We want to find the biaxial strain in the (001) plane that brings the volume per atom of B2PN (P-4m2) to 8.705 Å³, within 0.009 Å³. The volume per atom is calculated with GFN1-xTB, using tblite. Runs are possible at -1.5, -1, -0.5 and 0 % and at no other setting.

The first run, at 0 %, gives 8.764 Å³.

With the result too high, the choice of the next setting follows from the fact that stretching a crystal usually gives it more volume. Running -1 % gives 8.642 Å³.

Drawing a straight line through the last two results gives about -0.48 % for the target. The closest setting that can be run is -0.5 %. It gives 8.703 Å³.

The value falls within the tolerance of the target, which completes the search in three runs.